A sequence of runs with PET-MAD-S 1.6 in UPET is carried out to identify the biaxial strain in the (0001) plane at which the density of HfSiC2 (P3m1) equals 7.69 g/cm³ within 0.03 g/cm³. The settings considered here are restricted to -3, -1.5, 0, +1.5 and +3 %.

At 0 %, a value of 7.32 g/cm³ is obtained.

It is known that stretching a crystal usually lowers its density. With the current value too low, the calculation was therefore repeated at −1.5 %, which yielded 7.49 g/cm³.

From a straight line through the two most recent results, the target is expected at about −3.3 %. The run is made at −3 %, the nearest available setting, and gives 7.68 g/cm³.

With this value, the target of 7.69 g/cm³ is met within the tolerance, so the search was ended after three runs.